This part looks for the share of Zr replaced by Ta that gives Zr2SiGe (Pmmm) a density of 7.70 g/cm³, within 0.30 g/cm³. All runs use PET-OMAD-S in UPET. The settings we can compute are limited to 0, 25, 50, 75 and 100 %.

We start at 75 %, which gives 10.54 g/cm³. The result is too high, and with just one run the direction is unclear. We therefore try 50 %, which gives 9.09 g/cm³. From a straight line through the two latest points, the target should lie near 26 %. At 25 %, the nearest available setting, we get 7.76 g/cm³. With that, the result is within the tolerance and the search is done.

The table below lists every run from this section in the order it was carried out.

| share replaced (%) | density (g/cm³) |
|---|---|
| 75 | 10.54 |
| 50 | 9.09 |
| 25 | 7.76 |